### The volume per atom of TiTaSiGe (Pmmm) as a function of the biaxial strain in the (001) plane

Using GPAW 26.7.0 with PBEsol, we search for the biaxial strain in the (001) plane at which the volume per atom of TiTaSiGe (Pmmm) equals 14.867 Å³ to within 0.030 Å³. Only the following settings can be computed: -4.5, -3, -1.5 and 0 %.

At 0 %, the first calculation yields 15.513 Å³. The result is too high. Physics helps with the next choice here: stretching a crystal usually gives it more volume. Following this, we move to -1.5 %, which gives 15.280 Å³.

Fitting a straight line to the last two points, we expect the target at roughly -4.2 %. The closest available choice, -4.5 %, yields 14.880 Å³. This value is close enough to the target, so the search is finished.